Calculations with PBE+D3(BJ) in CP2K 2026.2 were used to find the biaxial strain in the (0001) plane at which In4Se3S (P3m1) has a minimum direct gap of 0.25 eV, within 0.02 eV. Only -1.5, -0.75, 0, +0.75 and +1.5 % are available as settings for these runs.

At −1.5 %, the first run gave 0.71 eV. Since the first run already used an extreme setting and its value came out too high, the search could only continue in one direction. The next run was made at −0.75 %, which gave 0.58 eV. A straight line through the last two results gives about +1.15 % for the target. The nearest available setting is +1.5 %, which gave 0.20 eV. With the target between the results at −0.75 % and +1.5 %, the run at +0.75 %, lying between these, was made next and gave 0.32 eV. The search ended without a suitable setting. The results for +0.75 % and +1.5 %, which are neighbours among the available settings, enclose the target of 0.25 eV, yet both lie outside the tolerance. +1.5 % comes closest, at 0.20 eV, and linear interpolation between the two gives about +1.19 % for the target.

For reference, the runs are collected in the table below, in order of execution.

| strain (%) | minimum direct gap (eV) |
|---|---|
| −1.5 | 0.71 |
| −0.75 | 0.58 |
| 1.5 | 0.20 |
| 0.75 | 0.32 |